For Al2CuAg (P4mm), we seek the strain along [100] under uniaxial stress giving a volume per atom of 15.28 Å³, with a tolerance of 0.02 Å³, from PET-OMat-S calculations carried out in UPET. Calculations are available only at -3, -1.5, 0, +1.5 and +3 %.

A first run at +3 % returns 15.50 Å³. It is known that stretching a crystal usually gives it more volume. As the result was too high, the search moved to +1.5 % and obtained 15.43 Å³. A straight line through the last two runs reaches the target at about −1.7 %. The nearest available setting, −1.5 %, gives 15.28 Å³. This result lies within the tolerance, which ends the search after three runs.